Among 9 crystals of space group Pnma, a crystal with a band gap of 2.38 eV ± 0.08 eV is sought. Candidates are calculated one by one with r2SCAN+D3(BJ) in the unnamed plane-wave code.

Values of the volume per atom from earlier calculations are given for each candidate in the table below.

```
candidate  volume per atom (Å³)
BiTeBr                     33.7
In2Se3                     30.1
BiSeBr                     30.0
H9C14I                     11.1
Te2C                       34.9
Sb2S3                      24.6
H4CN2O                      7.9
ReTe2                      25.2
TeH4CN2                    13.6
```

In earlier results for crystals of space group Pnma, volume per atom and band gap mostly move in opposite directions, with a larger volume per atom corresponding to a smaller band gap. Candidates are chosen accordingly.

In2Se3 is taken first. Result: 1.26 eV. The result is too low. Sb2S3, with a smaller volume per atom of 24.6 Å³, follows and gives 1.49 eV. Since the result falls short of the target, the search turns to TeH4CN2, whose volume per atom is smaller, at 13.6 Å³. Its result is 2.94 eV. Search ended without a match. From the results obtained and the search rule, the wanted crystal should have a volume per atom between 13.6 Å³ and 24.6 Å³. No untried candidate falls in this interval. Closest result: TeH4CN2, with 2.94 eV.